### Matching a prescribed ionisation energy within a set of films that contain arsenic

The aim is an ionisation energy of 4.309 eV (within 0.030 eV) among 10 films that contain arsenic. r2SCAN calculations in VASP treat one candidate at a time. For each candidate, the mean nearest-neighbour distance from earlier calculations is shown below.

| candidate | crystal structure | film | mean nearest-neighbour distance (Å) |
|---|---|---|---|
| AlCdAsSe(11-20) | R3m | 6.2 Å | 2.450 |
| AlGa2Sb2As(11-20) | P3m1 | 4.2 Å | 2.507 |
| Ga4Sb3As(010) | Cm | 10.6 Å | 2.543 |
| AlIn2SbAs2(100) | Imm2 | 6.4 Å | 2.590 |
| Al4As3P(010) | Cm | 4.0 Å | 2.342 |
| CdSn2As2(11-20) | R-3m | 6.1 Å | 2.688 |
| Al2GaAs3(11-20) | P3m1 | 10.1 Å | 2.437 |
| Al2BAs3(010) | Imm2 | 11.4 Å | 2.229 |
| MgCdAsCl(11-20) | P3m1 | 6.6 Å | 2.488 |
| Ga2InSbAs2(100) | Imm2 | 6.3 Å | 2.515 |

Guided by earlier results for films that contain arsenic, in which a larger mean nearest-neighbour distance mostly accompanies a lower ionisation energy, the search picks candidates accordingly.

For Ga4Sb3As(010), the first candidate, the calculated ionisation energy is 4.803 eV. A larger mean nearest-neighbour distance is needed, and CdSn2As2(11-20) (2.688 Å) is calculated next, returning 4.319 eV. This identifies the crystal sought, which concludes the search.